This search went through 13 crystals that contain arsenic to find one with a density of 3.2 g/cm³, within 0.2 g/cm³, with the density obtained for each candidate in turn from PBE calculations in VASP 6.6.1. The following table lists the mean atomic mass, already known for each candidate.

```
candidate	structure	mean atomic mass (u)
AlB2As3	P4/mmm	46
Ta2As3	P-3m1	117
Al3B2As	I4/mmm	30
Sc4AlAs	F-43m	47
SbAs2	fluorite	91
Ca3As	Im-3m	49
Ga4BAs3	P-43m	64
Tl2As	I4/mmm	161
Ag3BiAs	Pm-3m	122
AsO3	Cu3Au type	31
NbAs	zinc blende	84
Sn2As	P-31m	104
SrErAs3	cubic perovskite	96
```

The choice of the next candidate followed earlier results for crystals that contain arsenic, in which a higher mean atomic mass was mostly accompanied by a higher density.

The first candidate was AlB2As3, whose density came out at 3.9 g/cm³. The result was above the target, and we moved to a lower mean atomic mass with AsO3 (31 u), which gave 5.3 g/cm³. With AsO3, the result moved away from the target although the rule of thumb suggested otherwise, so the mean atomic mass was not the only factor at work. The search continued. Because the last result was too high, Al3B2As, with a lower mean atomic mass of 30 u, was calculated next and gave 3.2 g/cm³. With this result close enough to 3.2 g/cm³, the search among the crystals was complete.